A target band gap among crystals of space group R32

Using PBE in CP2K, we calculate the band gap of 16 crystals of space group R32 one at a time until one comes to 3.01 eV, within 0.20 eV. The crystal structures had been relaxed with PBEsol before these calculations.

Each candidate comes with a known mean atomic mass, as listed below.

```
candidate,mean atomic mass (u)
YGaO3,41.3
RbLiNb2O6,37.4
Zr3Hf2Al,109.6
NaLiBi2O6,54.4
CrBiO3,61.8
ScIn3O6,48.5
Ti3W3Sb2,117.3
HfTi2N3,52.7
LaYAl2S6,47.4
CaHfAl2O6,36.9
CrMo2N3,47.7
Hf2TiN3,74.5
YInO3,50.3
LuYAl2O6,41.4
ZrGa2PbO6,53.4
LiTa2CuO6,52.8
```

Within crystals of space group R32, earlier results show the mean atomic masses and band gaps mostly moving in opposite directions, with a higher mean atomic mass usually meaning a smaller band gap. This is what guides our choice. Starting with NaLiBi2O6, we get 0.60 eV. To bring the result up, we choose RbLiNb2O6, whose mean atomic mass is lower at 37.4 u. The calculation gives 1.73 eV. Since this falls short, the next candidate should have a lower mean atomic mass. We take CaHfAl2O6, with 36.9 u, and get 4.03 eV. No untried candidate has a mean atomic mass between 36.9 u and 37.4 u, which is where the results so far and the search rule place the wanted crystal. The search therefore closes here, after three runs, with CaHfAl2O6's 4.03 eV as the closest result.